The question is which of 10 crystals that contain magnesium has a band gap of 5.3 eV, within 0.2 eV. We calculate the band gap with r2SCAN+D3(BJ) in VASP, one candidate at a time. Before these calculations, the crystal structures had already been relaxed with PBE.

The table gives the mean atomic mass for each candidate, which we have already.

\begin{tabular}{lr}
\hline
candidate & mean atomic mass (u) \\
\hline
Mg2Cd2HgTe5 (P3m1) & 111.20 \\
MgSiO3 (P2\_1/c) & 20.08 \\
BaMg4Si3 (P4/mmm) & 39.85 \\
MgCdGe2O6 (R3) & 37.80 \\
MgGeO3 (C2/m) & 28.99 \\
Mg2Cd2HgSe5 (P3m1) & 86.89 \\
Li2Mg3As2S (P4/mmm) & 33.59 \\
MgZnCd4O6 (Cm) & 52.94 \\
Mg5ZnO6 (C2/m) & 23.57 \\
Mg4ZnCdAs4 (P-4m2) & 57.47 \\
\hline
\end{tabular}

For crystals that contain magnesium, the mean atomic mass and the band gap have mostly moved in opposite directions in earlier results: a higher mean atomic mass, a smaller band gap. That tells us where to look next.

Let's begin with MgZnCd4O6. Its band gap is 0.5 eV.

The result is below the target, so we pick a crystal with a lower mean atomic mass, namely Mg5ZnO6 at 23.57 u, and get 4.1 eV.

Since that's too low, we look for a lower mean atomic mass. For MgSiO3 the mean atomic mass is 20.08 u, and the result is 5.4 eV.

This result falls within the tolerance, which makes this crystal the one being looked for.